Among 12 single layers that contain sulfur, which one has a net spin moment per atom of 0.069 μB, within 0.006 μB? PBE calculations in Quantum ESPRESSO are run for one candidate at a time.

The density of states near the Fermi level of each candidate is known from earlier calculations. The table lists them.

```
candidate	DOS within 0.2 eV of the Fermi level (states/eV per atom)
V2Se3S	0.5
HfVSe2S2	0.5
CrBi2Te2S2	0.6
VSnSe2S2	0.5
VSnS4	0.4
V2TeSeS2	0.4
ZrVSe2S2	0.5
NbCrS4	0.4
V2SnS6	0.7
VW2SeS5	0.3
CoSb2S4	0.4
VPtSe2S2	0.4
```

Earlier results for single layers that contain sulfur show that a higher density of states near the Fermi level mostly goes with a larger net spin moment per atom. This guides the choice.

Starting with VSnSe2S2 gives a net spin moment per atom of 0.157 μB.

That is too high. So the next candidate has a lower density of states near the Fermi level: VSnS4, with 0.4 states/eV per atom. It gives 0.134 μB.

Above the target. A lower density of states near the Fermi level is needed, so VW2SeS5 comes next, with 0.3 states/eV per atom. Its result is 0.066 μB.

This is the one that was looked for, with the target of 0.069 μB met.